# Which strain along [11-20] under uniaxial stress gives TaMoN2 (P-6) the volume per atom we want

At what strain along [11-20] under uniaxial stress does the volume per atom of TaMoN2 (P-6) come to 11.261 Å³ (within 0.008 Å³)? To find out, we ran PET-OMat-S calculations in UPET. The available settings are 0, +1, +2 and +3 %, and no others can be run.

Starting at 0 %, we get 11.170 Å³. The value so far is too low. Since stretching a crystal usually gives it more volume, the next setting to try is +1 %, and it gives 11.209 Å³. From a straight line through the last two points, the target should be at roughly +2.3 %. At +2 %, the nearest setting, we get 11.246 Å³. The last step went the right way but not far enough, so we go further, to +3 %. It gives 11.286 Å³. No setting hits the target here. +2 % and +3 % sit next to each other and their results bracket 11.261 Å³, yet both miss the tolerance. The nearest one is +2 %, at 11.246 Å³, and interpolating linearly between them puts the target at roughly +2.4 %.